Suppose a longitudinal speed of sound of 10.60 km/s is required, within 0.20 km/s. Which of 11 crystals of three elements provides it? We calculate candidates one at a time, using UPET with PET-MAD-S 1.6+D3(BJ). Earlier calculations give the following values of volume per atom for the candidates.

```
candidate,structure,volume per atom (Å³)
Ag4I3Cl,Pm-3m,26.70
Rb2KF3,C2/c,20.75
Al2CS,P3m1,15.16
Ga2HgS4,Aem2,22.33
Si4GeC5,I-4m2,10.55
Hf3Ge3N8,C2,12.27
Mg4HgTe5,Imm2,33.42
ScNbF8,Amm2,11.76
ZrPtGe,half-Heusler,19.34
Al2SbAs,R3m,25.76
GaBP2,R3m,15.51
```

For crystals of three elements, a larger volume per atom mostly goes with a lower longitudinal speed of sound, as earlier results show. We use this to choose.

1. The first candidate is GaBP2, whose longitudinal speed of sound comes out as 7.68 km/s.
2. To bring the value up, the next candidate has a smaller volume per atom: Si4GeC5 (10.55 Å³). It returns 10.64 km/s.

Since this crystal meets the target, the search is complete after two runs.